Finding the biaxial strain in the (0001) plane at which Ge2Bi2Te5 (R3m) reaches a set volume per atom

Question: at which biaxial strain in the (0001) plane does the volume per atom of Ge2Bi2Te5 (R3m) reach 31.61 Å³, within 0.04 Å³? I answer it with rev-vdW-DF2 calculations in VASP. Runs are possible at -1, -0.5, 0, +0.5 and +1 % only, so I have to work with those points.

Run 1, at +1 %, gives 32.18 Å³. Stretching a crystal usually gives it more volume. With the current value too high, that points me to +0.5 %, and the run there gives 32.00 Å³. A straight line through the last two runs reaches the target at about −0.58 %. The nearest available setting is −0.5 %, which gives 31.61 Å³. That is within the tolerance, so I stop here after three runs.